The mean nearest-neighbour distance of SnS2 (I-42d) is to be brought to 2.3925 Å, within 0.0010 Å. The required thickness of a film with (110) faces is found by runs with PBE, done in the unnamed plane-wave code. Only the settings 8.7, 10.9, 13 and 15.2 Å are available for runs.

At 8.7 Å, a first value of 2.3624 Å is obtained. Too low a value was returned by the first run. That run had been made at an extreme setting. For this reason the remaining candidates all lie on one side, and 13 Å is taken next. The result is 2.3850 Å.

The step went the right way. It fell short, so 15.2 Å is taken next. It gives 2.3920 Å. This lies within the tolerance of the target. The search is finished after three runs.